Calculations with rev-vdW-DF2 in VASP 6.6.1 were used to find the pressure that brings the lattice parameter b of Al3B5N8 (Pmm2) to 6.2463 Å within 0.0400 Å. Calculations are available only at 0, 2, 4 and 8 GPa.

A first run was made at 0 GPa. It gives 6.5349 Å. It is known that pressure usually shortens the lattice parameters. As the value so far is too high, the next run used 2 GPa and yielded 6.2352 Å. This is within the tolerance, and the search ends after two runs. The setting that would give exactly 6.2463 Å, interpolated between the runs, is about 1.93 GPa.